Which of 15 crystals of space group P2/m has a longitudinal speed of sound of 5.01 km/s, within 0.09 km/s? The longitudinal speed of sound is calculated with MACE-MPA-0 in MACE 0.3.16, one candidate at a time. The following table gives the known mean atomic mass of each candidate.

| candidate | mean atomic mass (u) |
|---|---|
| Y4PClO4 | 48.60 |
| Al2CoNi | 42.90 |
| AlInCu2O4 | 41.61 |
| SiGe2SnO8 | 35.00 |
| TaSbO5 | 54.67 |
| HfCd4SnO8 | 62.49 |
| TiTa2NbN4 | 69.84 |
| Co2PdRuSi8 | 45.84 |
| CoNiPdPt | 104.78 |
| Al5Ag | 40.46 |
| Hf6NbVN8 | 82.93 |
| InCu2BiO4 | 64.36 |
| IrRu3O8 | 51.95 |
| Zn4Te2SeS | 78.47 |
| CoCu2Pt | 95.28 |

Earlier calculations on crystals of space group P2/m show that the longitudinal speed of sound mostly decreases as the mean atomic mass increases. This rule, which we apply only to crystals of space group P2/m, guides the choice.

1. For the first candidate, InCu2BiO4, we obtain a longitudinal speed of sound of 4.41 km/s.
2. The value falls short, which points to a crystal with a lower mean atomic mass. For TaSbO5 (mean atomic mass 54.67 u) the calculation yields 6.53 km/s.
3. From a straight line through the last two results we estimate a mean atomic mass of 61.62 u. The nearest candidate left is HfCd4SnO8, with 62.49 u, giving 4.93 km/s.

With 4.93 km/s, HfCd4SnO8 is close enough to 5.01 km/s. The search took three runs.